For a set of 12 crystals of space group R-3m that contain gold, the task is to find one with a longitudinal speed of sound of 3.907 km/s, within 0.040 km/s. Candidates are calculated one by one with EAM in LAMMPS 22 Jul 2025.

The mean nearest-neighbour distance of each candidate is known from earlier calculations and is listed in the table below.

\begin{tabular}{lr}
\hline
candidate & mean nearest-neighbour distance (Å) \\
\hline
Ag6Au7 & 2.7444 \\
AuPd4 & 2.7540 \\
AgAu4 & 2.8655 \\
AuPt & 2.8618 \\
Cu6Au & 2.5670 \\
Ag3Au2 & 2.8639 \\
Zr2FeAu3 & 2.8168 \\
FeNi2Au & 2.5477 \\
Co2Au3 & 2.6716 \\
Ag4Au & 2.8738 \\
Ni3Au & 2.5317 \\
Ag2Au5 & 2.8679 \\
\hline
\end{tabular}

For crystals of space group R-3m that contain gold, earlier results show that a larger mean nearest-neighbour distance mostly goes with a lower longitudinal speed of sound, and the choice of candidates followed this trend. The first candidate is Ag2Au5, and its longitudinal speed of sound comes out as 3.337 km/s. The value lies below the target. The next candidate, Co2Au3, has a smaller mean nearest-neighbour distance of 2.6716 Å and gives 3.834 km/s. Since the value is too low, the next candidate is FeNi2Au, with a smaller mean nearest-neighbour distance of 2.5477 Å. Its result is 3.886 km/s. The result matches the target of 3.907 km/s within the tolerance, so this crystal is the one sought.